Using HSE06@PBE in GPAW, the band gap is calculated for one candidate after another, in order to find which of 13 crystals that contain fluorine reaches 6.7 eV within 0.2 eV. The geometries used here come from a relaxation carried out beforehand with PBE. For each candidate, the already known mean atomic mass is listed below.

| candidate | mean atomic mass (u) |
|---|---|
| YF3 (Fm-3m) | 36 |
| MgZnF4 (Cmmm) | 28 |
| LaTaN2F2 (Cmc2_1) | 64 |
| Cs2RbBiF6 (Fm-3m) | 67 |
| RbF (zinc blende) | 52 |
| Cs2HgPbF6 (P4/mmm) | 79 |
| CsTlF3 (Fm-3m) | 79 |
| K2NaYF6 (Fm-3m) | 30 |
| LaOF (R-3m) | 58 |
| CaMgF4 (P4/mmm) | 23 |
| Cd3Cl4F2 (I4/mmm) | 57 |
| PbF2 (fluorite) | 82 |
| BeF2 (P3_121) | 16 |

Among crystals that contain fluorine, the band gap has in earlier results mostly fallen as the mean atomic mass rises, and the search is guided accordingly.

The first crystal calculated is PbF2, with a result of 5.7 eV.

To raise the result, the search moves to a lower mean atomic mass: Cs2RbBiF6, with 67 u, gives 6.1 eV.

Since the value is too low, a candidate with a lower mean atomic mass is chosen, namely LaOF (58 u). The calculation gives 6.6 eV.

At 6.6 eV, the result for LaOF meets the target of 6.7 eV, and the search is complete after three runs.